The density of MgTi4O8 (R-3m) is calculated at several values of biaxial strain in the (0001) plane with PBEsol in VASP, until it reaches 3.93 g/cm³ to within 0.01 g/cm³. Results can only be obtained for -1.6, -0.8, 0, +0.8 and +1.6 %.

The initial calculation, at −1.6 %, returns 4.04 g/cm³. At this stage the result is too high. It is known that stretching a crystal usually lowers its density, so the search moved to 0 %, which gave 3.96 g/cm³.

A linear estimate from the last two runs puts the target at roughly +0.60 %. The closest setting available is +0.8 %, and it gives 3.92 g/cm³. This meets the target within the tolerance, so the search is complete after three runs.